Suppose we need TiNbAlRu (F-43m) with a lattice parameter a of 6.287 Å, within 0.006 Å. Which pressure achieves this? Calculations with PBE in Quantum ESPRESSO will tell. Calculations are available only at the following settings: 0, 2.5, 5, 7.5 and 10 GPa.

We begin at 0 GPa and obtain 6.335 Å.

The value so far is too high. Because pressure usually shortens the lattice parameters, the next setting should lie on the side this indicates, so we try 2.5 GPa. It gives 6.305 Å.

Drawing a straight line through the last two points gives an estimate of about 4.0 GPa. We run the nearest setting, 5 GPa, and get 6.276 Å.

Since 2.5 GPa and 5 GPa are neighbours and their results straddle 6.287 Å without either falling within the tolerance, no available setting fits. The best we can do is 5 GPa, at 6.276 Å. Drawing a straight line between the two results, the target is reached at about 4.1 GPa.